Which of 11 crystals that contain germanium has an elastic constant C13 of 130.2 GPa, within 6.0 GPa? The elastic constant C13 is computed one candidate at a time with PET-OMat-S in UPET. The formation energy of every candidate is already known from previous calculations:

| candidate | structure | formation energy (eV/atom) |
|---|---|---|
| TiSi4GeN8 | I-4 | -0.903 |
| TaNbGe | I4/mmm | -0.302 |
| Si5Ge2Sn5 | P3m1 | 0.186 |
| SiGeSn2 | P-4m2 | 0.094 |
| Si14GeC | P-4m2 | 0.073 |
| Ni2Ru2SiGe | P4mm | -0.244 |
| Si4Ge3Sn5 | P3m1 | 0.130 |
| Si2Ge | I4_1/amd | 0.018 |
| SrHfZn6Ge3 | P-6 | -0.216 |
| Ti3Co3Si2Ge | P-6 | -0.730 |
| Si5Ge7 | P3m1 | 0.021 |

Going by past results for crystals that contain germanium, those with a higher formation energy mostly show a lower elastic constant C13, and the candidate is chosen accordingly.

1. The first candidate is SiGeSn2, with an elastic constant C13 of 33.1 GPa.
2. Fell short. Next, Ti3Co3Si2Ge, whose formation energy is lower at -0.730 eV/atom, gives 133.8 GPa.

That is the one, so no further candidates need to be checked.